Among 10 films with (11-20) faces, one with an ionisation energy of 7.0 eV is wanted. Results within 0.1 eV count as a match. The ionisation energy comes from HSE06@PBE calculations in GPAW 26.7.0, done for one candidate after another. The atomic positions and cells were relaxed with PBE beforehand. The next table shows one value per candidate. It is the band gap, taken from earlier calculations.

| candidate | crystal structure | film | band gap (eV) |
|---|---|---|---|
| LiGaAsI(11-20) | R3m | 10.4 Å | 1.70 |
| ZnCdSeS(11-20) | R3m | 4.1 Å | 3.18 |
| CdTe(11-20) | wurtzite | 9.4 Å | 2.21 |
| GaAlN2(11-20) | P3m1 | 6.3 Å | 3.41 |
| Sr2SO(11-20) | R-3m | 7.9 Å | 3.19 |
| CaBe2CS(11-20) | P3m1 | 3.4 Å | 1.76 |
| ZnSiN2(11-20) | R3m | 9.2 Å | 2.46 |
| Li2TaNbO6(11-20) | R-3 | 10.4 Å | 5.14 |
| MgZnCdO3(11-20) | P3m1 | 9.4 Å | 2.19 |
| Cd5SeS4(11-20) | R3m | 8.5 Å | 2.39 |

We use a trend to guide the search. For films with (11-20) faces, earlier results link a larger band gap to a higher ionisation energy in most cases. For the first run, I chose Sr2SO(11-20). Its calculated ionisation energy is 5.0 eV. The value lies below the target. A crystal with a larger band gap is therefore next. This is Li2TaNbO6(11-20), at 5.14 eV. The result is 8.0 eV. Since the value is too high, the search moves to a smaller band gap. The next candidate is GaAlN2(11-20), with 3.41 eV. It gives 6.7 eV. After three runs, no matching crystal was found. The search rule and the earlier results set the expected band gap between 3.41 eV and 5.14 eV. However, no untried candidate has a band gap in this interval. The nearest result belongs to GaAlN2(11-20), with a value of 6.7 eV.